Among 12 crystals of the Cu3Au type, the task is to identify a crystal whose longitudinal speed of sound equals 4.53 km/s within 0.08 km/s. Each candidate in turn is calculated with WC in SIESTA.

Earlier calculations provide the volume per atom of each candidate, and the table below summarises them.

```json
[
  {"candidate": "Pt3Ru", "volume per atom (Å³)": 14.68},
  {"candidate": "InPt3", "volume per atom (Å³)": 16.11},
  {"candidate": "CuAg3", "volume per atom (Å³)": 15.58},
  {"candidate": "TiZn3", "volume per atom (Å³)": 14.16},
  {"candidate": "Pd3Pt", "volume per atom (Å³)": 14.72},
  {"candidate": "Ag3Au", "volume per atom (Å³)": 16.77},
  {"candidate": "Li3Cu", "volume per atom (Å³)": 14.65},
  {"candidate": "VZn3", "volume per atom (Å³)": 13.19},
  {"candidate": "MnZn3", "volume per atom (Å³)": 13.07},
  {"candidate": "Ag3Sn", "volume per atom (Å³)": 18.48},
  {"candidate": "Ni3Ru", "volume per atom (Å³)": 11.20},
  {"candidate": "BaIn3", "volume per atom (Å³)": 30.15}
]
```

The choice was guided by a trend seen in earlier results for crystals of the Cu3Au type, namely that a larger volume per atom mostly comes with a lower longitudinal speed of sound.

1. The first calculation is made for MnZn3 and gives 5.33 km/s.
2. The value exceeds the target, and the search therefore moves to a larger volume per atom. For Ag3Au, with a volume per atom of 16.77 Å³, the result is 3.74 km/s.
3. By a linear estimate from the last two runs, the target lies at a volume per atom of about 14.93 Å³. The calculation for the nearest remaining candidate, Pd3Pt with 14.72 Å³, gives 4.59 km/s.

This crystal therefore meets the target of 4.53 km/s, and no further candidates need to be examined.